Identification of a crystal with a given mean nearest-neighbour distance among crystals of space group R3m that contain lead

This entry searches 10 crystals of space group R3m that contain lead for a mean nearest-neighbour distance of 2.66 Å, allowing a deviation of 0.04 Å. Each candidate is calculated separately with PBEsol in VASP 6.6.1. Known in advance for all candidates is the mean atomic mass, as listed here:

\begin{tabular}{lr}
\hline
candidate & mean atomic mass (u) \\
\hline
BePbSeS & 81.81 \\
Si5Sn3Pb6 & 124.27 \\
PbTiO3 & 60.61 \\
Zr2SnPbO6 & 60.44 \\
EuPbTeSe & 141.43 \\
CdPb3Se2S2 & 119.51 \\
Hg6Pb2Te6SeS & 155.91 \\
Al4SiPb & 57.20 \\
Si4Pb & 63.91 \\
Si3PbC4 & 42.44 \\
\hline
\end{tabular}

Among crystals of space group R3m that contain lead, a higher mean atomic mass has generally gone together with a larger mean nearest-neighbour distance in earlier results, and the search makes use of this.

The first calculation concerns PbTiO3, and the result is 2.00 Å.

This is too low, so a crystal with a higher mean atomic mass is taken next: Si5Sn3Pb6, whose mean atomic mass is 124.27 u. It gives 2.65 Å.

This value agrees with the target of 2.66 Å within the tolerance, so this crystal is the one sought.